The question here is at which strain along [1-100] under uniaxial stress the minimum direct gap of ScSbTeSe2 (R3m) reaches 0.787 eV, within 0.005 eV. I answered it with r2SCAN+rVV10 calculations in VASP. I should say that runs are possible at 0, +0.75, +1.5 and +2.25 % and at nothing in between.

Starting at +1.5 %, the result was 0.827 eV. This is above the target, but a single run doesn't show which way to move. A second run at +2.25 % gave 0.786 eV. That meets the target within the tolerance, so there was no need to go further. In all, the search used two runs.